The question is at which strain along [100] under uniaxial stress the volume per atom of TiTa (Cmmm) reaches 17.82 Å³, within 0.01 Å³. Calculations with EAM in LAMMPS answer it. Only the settings -1.5, 0, +1.5 and +3 % are available for runs.

The search starts at 0 %. The result is 17.87 Å³. The last result was too high. It follows from physics that stretching a crystal usually gives it more volume. The search accordingly proceeds to -1.5 %. The run gives 17.82 Å³. The tolerance is met. The search concludes with two runs in total.